The target is a Fermi velocity of 3.666 ×10⁵ m/s for TaSiSnC (Pmm2), within 0.030 ×10⁵ m/s. We calculate with PBE in CP2K to locate the pressure that gives it. Runs are available at 0, 2.5, 5, 7.5 and 10 GPa and at no other setting.

Our first run uses 0 GPa and returns 3.515 ×10⁵ m/s.

With the first run at an end setting already too low, the search continues in the one direction left open. It tries 5 GPa and obtains 3.827 ×10⁵ m/s.

From the last two runs, a linear estimate puts the target at about 2.4 GPa. The run at 2.5 GPa, the nearest available setting, returns 3.681 ×10⁵ m/s.

The result lies within the tolerance, which ends the search after three runs.